# Screening crystals that contain magnesium by band gap

Which of 15 crystals that contain magnesium had a band gap of 1.5 eV, within 0.2 eV? We calculated one candidate after another with PBEsol in the unnamed code. From earlier calculations, the candidates had the following values of formation energy:

```
candidate                  formation energy (eV/atom)
MgCdPb2Sb4 (I-4)                                 0.07
MgZr2IN3 (P4/mmm)                               −1.35
MgBe3SeS3 (R3m)                                 −1.00
MgGa2TeSe3 (P1)                                 −0.67
Mg3Sn2S2 (R-3m)                                 −0.38
MgZr2O5 (Cmcm)                                  −3.28
MgHf2ZnO6 (R3)                                  −2.90
CsMgF3 (cubic perovskite)                       −3.21
Mg2TeSe (P-6m2)                                 −1.01
Y3Mg2Al (P-3m1)                                 −0.23
CaMg3Se4 (Cm)                                   −1.33
Mg3Ni3As4 (P-43m)                               −0.29
Mg2SiGeN4 (P2_1)                                −0.97
MgMnF6 (Fm-3m)                                  −2.79
Mg2SiGeSe6 (R3)                                 −0.58
```

Earlier results for crystals that contain magnesium showed that those with a higher formation energy mostly had a smaller band gap, and this guided the choice.

The first candidate was CaMg3Se4, with a band gap of 2.4 eV.

The value exceeded the target, so we moved to a higher formation energy and took Mg2SiGeN4 (−0.97 eV/atom), which gave 3.4 eV.

The result for Mg2SiGeN4 moved away from the target, against the rule of thumb, so the formation energy was not all that counted. The search went on. To bring the value down, we picked Y3Mg2Al, with a higher formation energy of −0.23 eV/atom, and obtained 0.0 eV.

The linear estimate pointed to a formation energy of about −0.56 eV/atom. Among the remaining candidates, Mg2SiGeSe6 was nearest with −0.58 eV/atom, and it gave 0.3 eV.

To bring the value up, we picked MgGa2TeSe3, with a lower formation energy of −0.67 eV/atom, and obtained 1.6 eV.

This was the crystal the search had been looking for, found after five runs.